Among 12 point defects in crystals that contain silicon, we look for one whose substitution energy is 1.298 eV, allowing 0.090 eV. Each candidate's substitution energy is calculated in turn using SevenNet-l3i5 in SevenNet. We begin from the changes in volume per atom obtained in earlier calculations, shown for each candidate in the table that follows.

```
candidate   crystal structure                      defect  change in volume (%)
Si7Ge3                   Imm2  Sb-doped, cell of 30 atoms                   1.4
ZrSiO4                 I4_1/a   S-doped, cell of 24 atoms                   4.8
SiGeSn2O8                Cmmm  Ga-doped, cell of 48 atoms                   0.1
Ni2MoSi3                  R3m  Sb-doped, cell of 24 atoms                   3.0
SiGe11                   P3m1  Ga-doped, cell of 48 atoms                   0.4
CoNi3Si8                 Pmmm  Sb-doped, cell of 24 atoms                   3.9
CoNiSi4                  R-3m  As-doped, cell of 24 atoms                   1.1
SiC                    P6_3mc  Al-doped, cell of 32 atoms                   0.9
HfPtSi                   Pnma  Ag-doped, cell of 24 atoms                   0.7
Hf2TiMoSi4                 Pm  Al-doped, cell of 32 atoms                   0.8
Ti3PtSi4                   Pm   W-doped, cell of 32 atoms                  -0.2
SiSnC2                   P3m1  Al-doped, cell of 36 atoms                  -1.6
```

Among point defects in crystals that contain silicon, a larger change in volume per atom has mostly gone together with a higher substitution energy in earlier results. This trend, which we apply only within point defects in crystals that contain silicon, guides our choice. Sb-doped Ni2MoSi3 is calculated first, and its substitution energy is 0.960 eV. The result is too low, so we pick Sb-doped CoNi3Si8, which has a larger change in volume per atom of 3.9 %. Its calculation gives 1.356 eV. This crystal satisfies the target of 1.298 eV, which ends the search.